How the biaxial strain in the (0001) plane can be chosen to give GeBi2Te4 (R3m) a set density

For GeBi2Te4 (R3m), we look for the biaxial strain in the (0001) plane that brings the density to 7.00 g/cm³, allowing a deviation of 0.02 g/cm³, and we do so by running optB88-vdW calculations in CP2K 2026.2. We should keep in mind that runs are possible only at -3, -1.5, 0, +1.5 and +3 %.

Our first run is made at 0 % and returns 6.83 g/cm³. We know that stretching a crystal usually lowers its density. With the current value too low, this points us toward -3 %, and the run there gives 7.00 g/cm³. The result therefore lies close enough to the target of 7.00 g/cm³, and we stop after two runs.